To identify the biaxial strain in the (0001) plane giving a volume per atom of 11.01 Å³ (tolerance 0.04 Å³) for AlGa3Cu4O8 (P-3m1), we performed PBE calculations in VASP at several settings. Runs are available at -2.4, -1.2, 0, +1.2 and +2.4 % and at no other settings.

At 0 %, the calculated value is 11.13 Å³.
The current value is too high. As stretching a crystal usually gives it more volume, the appropriate next setting is -1.2 %, and this yields 10.92 Å³.
Neither -1.2 % nor 0 %, which are neighbours among the available settings, gives a result within the tolerance, although the target of 11.01 Å³ lies between the two. The closer is -1.2 %, at 10.92 Å³. A straight-line estimate between the two results places the target at approximately -0.7 %.